At which biaxial strain in the (001) plane does the density of WSnO5 (Pm) come to 6.53 g/cm³, within 0.02 g/cm³? We answer this with PBEsol calculations in the unnamed code. We can only run the calculation at -1.6, -0.8, 0, +0.8 and +1.6 %.

At 0 %, the first run gives 6.69 g/cm³. The value so far is too high. Since stretching a crystal usually lowers its density, the next setting to try is +1.6 %, which gave 6.50 g/cm³. With the target between the values at 0 % and +1.6 %, a run at +0.8 %, which sits between them, is the obvious next step. It gives 6.59 g/cm³. Between +0.8 % and +1.6 % the result crosses the target of 6.53 g/cm³, but there is no setting between them to try, and neither result is within the tolerance. The best we have is +1.6 %, at 6.50 g/cm³. A linear estimate puts the crossing near +1.33 %.